### Search over pressure for a target density of Nb (bcc)

The density of Nb (bcc) should reach 8.669 g/cm³ within 0.020 g/cm³. The pressure is varied to find the point. Method: EAM, program: LAMMPS. The choice is limited to 0, 1.5, 3 and 6 GPa. Runs at other settings are not possible.

Starting point: 0 GPa. Result: 8.524 g/cm³. Current value: too low. Since pressure raises the density, the search moves toward 1.5 GPa. The run at 1.5 GPa gives 8.603 g/cm³. The last two points on a straight line give about 2.8 GPa for the target. The run goes to 3 GPa, the nearest option, and gives 8.680 g/cm³. This is close enough. The search is complete after three runs.